At which biaxial strain in the (10-10) plane does the band gap of SiO2 (P6_222) reach 6.22 eV, within 0.01 eV? Calculations with r2SCAN in VASP answer this. The available runs use -2, -1, 0, +1 and +2 %, and nothing lies in between.

Starting at 0 %, we find 6.29 eV. We need a second point, because the value is too high and one run does not show the way. At +1 % we get 6.22 eV. That is close enough to the target of 6.22 eV, and the search ends here.